**Matching a required ionisation energy within films that contain germanium**

This search targets an ionisation energy of 7.5 eV, within 0.1 eV, among 11 films that contain germanium. Each candidate is calculated separately with PBE in Quantum ESPRESSO 7.5.

For each candidate, the band gap is known from earlier calculations and is listed below.

| candidate | crystal structure | film | band gap (eV) |
|---|---|---|---|
| GeSnTeS(010) | Cm | 6.3 Å | 0.522 |
| Si2GeSn3(010) | Imm2 | 4.3 Å, H-capped | 0.603 |
| Ge3Sn(11-20) | P3m1 | 4.2 Å, H-capped | 2.411 |
| Ge3SnPb2(100) | I-4m2 | 4.5 Å | 0.322 |
| SiGeO4(100) | Cmmm | 15.3 Å | 2.542 |
| Ge2SnTe2Se(010) | Cm | 8.5 Å | 0.755 |
| ZrGeO4(001) | I4_1/a | 10.7 Å | 3.651 |
| Si3Ge(11-20) | P3m1 | 3.9 Å, H-capped | 2.859 |
| HfGeN2O(010) | Cc | 6.2 Å | 1.784 |
| ZnGeO3(11-20) | R3c | 5.1 Å | 1.433 |
| SiGe2(100) | I-4m2 | 6.0 Å, H-capped | 1.471 |

For films that contain germanium, a higher ionisation energy has mostly been found together with a larger band gap, and the selection relies on this.

1. The search begins with Ge3Sn(11-20). Its calculated ionisation energy is 5.3 eV.
2. Since the value lies below the target, we choose Si3Ge(11-20), a crystal with a larger band gap (2.859 eV). It returns 5.6 eV.
3. This is too low, so a crystal with a larger band gap follows: ZrGeO4(001), with 3.651 eV. It gives 7.5 eV.

After three runs, this crystal is identified as the one sought.